At what pressure does Si2Ge (Imma) have a minimum optical phonon frequency of 90 cm⁻¹, to within 1 cm⁻¹? I find out with calculations in GPAW, using PBEsol. The available settings are limited to 0, 1.5, 3, 4.5 and 6 GPa. No other settings can be run.

Beginning with 0 GPa, I get 98 cm⁻¹. I began at an extreme setting, and the value came out too high. That leaves the settings on a single side, and of these I take 1.5 GPa next. The result is 95 cm⁻¹. A linear estimate from the last two runs puts the target near 4.0 GPa. I run at 4.5 GPa, the closest available setting, and get 90 cm⁻¹. This result lies close enough to 90 cm⁻¹, and the search ends after three runs.